## Matching a target volume per atom within a set of crystals that contain lanthanum

Search among 15 crystals that contain lanthanum for a volume per atom of 16.800 Å³, within 0.700 Å³. Method: LDA in CP2K, one candidate per run. Candidates and their known mean atomic mass:

```
candidate	structure	mean atomic mass (u)
RbLaSn2O6	I-42m	55.8
LaCdHg2	Heusler	163.1
LaP	rock salt	84.9
LaYO3	P3m1	55.2
LaMg	CsCl type	81.6
LaYS3	P3m1	64.8
CsRbLa2Si8	C2	60.1
La2MgTiO6	P2_1/c	44.6
LaH2F	P6/mmm	40.0
La2Sc2Si3	P-6m2	64.6
LaAlO3	cubic perovskite	42.8
LaYGa2O6	P4/mmm	46.3
RbLaSi4	C222_1	56.1
La2CdS4	spinel	74.1
LaAgNCl	R3m	74.1
```

Among crystals that contain lanthanum, a higher mean atomic mass mostly goes with a larger volume per atom, according to earlier results. The search uses this.

Starting with La2Sc2Si3, the calculation gives 27.506 Å³. Above target. LaH2F, whose mean atomic mass is lower at 40.0 u, gives 16.702 Å³. This crystal matches the target of 16.800 Å³. The search ends after two runs.